Minimum direct gap of HfGeO4 (Cmmm) as a function of strain along [001] under uniaxial stress

The strain along [001] under uniaxial stress at which the minimum direct gap of HfGeO4 (Cmmm) equals 1.52 eV, to within 0.01 eV, is found by calculations in VASP 6.6.1 with vdW-DF-cx. The crystal structures had been relaxed with PBE beforehand. Runs can be carried out at -2.4, -1.6, -0.8 and 0 % and at no other setting.

A first calculation at -0.8 % returns 1.48 eV.

Since the value is below the target and one run gives no direction, the next run is at -1.6 %. The result is 1.52 eV.

The result lies within the tolerance, and the search stops here, after two runs.